**Selecting, from crystals of space group Pm-3m, a crystal of given mean nearest-neighbour distance**

The question considered here is which of 13 crystals of space group Pm-3m reaches a mean nearest-neighbour distance of 1.87 Å to within 0.05 Å. Calculations in GPAW 26.7.0 with r2SCAN address it, candidate by candidate. For all candidates, the mean atomic mass is known in advance and is given below.

```
candidate	mean atomic mass (u)
CdNi3C	60
CaB6	15
Sr4SeS3	66
S	32
Ca3GeO	42
Ti3AlN	37
LaPd3B	94
Ta3NbC4	85
CaC6	16
Pb4Se3S	137
SiB6	13
Mg3SiO	23
Na3ClO	24
```

For crystals of space group Pm-3m, previous results suggest that the mean atomic mass and the mean nearest-neighbour distance tend to rise together: those with a higher mean atomic mass mostly have a larger mean nearest-neighbour distance. This serves as a guide in the present search.

As the first candidate, Ca3GeO is calculated, yielding a mean nearest-neighbour distance of 2.55 Å. Since the result exceeds the target, the next candidate is chosen with a lower mean atomic mass. This is SiB6, with a mean atomic mass of 13 u, and its calculation yields 1.85 Å. As this value is within the tolerance of the target, the search is concluded, and this crystal is the one sought.